At which pressure does GaCuO2 (R-3m) reach a mean nearest-neighbour distance of 1.8680 Å, within 0.0010 Å? We answer that by running PBEsol calculations in VASP. The runs are limited to 0, 2.5, 5, 7.5 and 10 GPa, with nothing in between.

First try: 0 GPa, which gives 1.8820 Å.

The value so far is too high, and we know that pressure usually brings the atoms closer together. That points us to 5 GPa, which gives 1.8678 Å. This is close enough to 1.8680 Å, within the tolerance, so the search is done after two runs.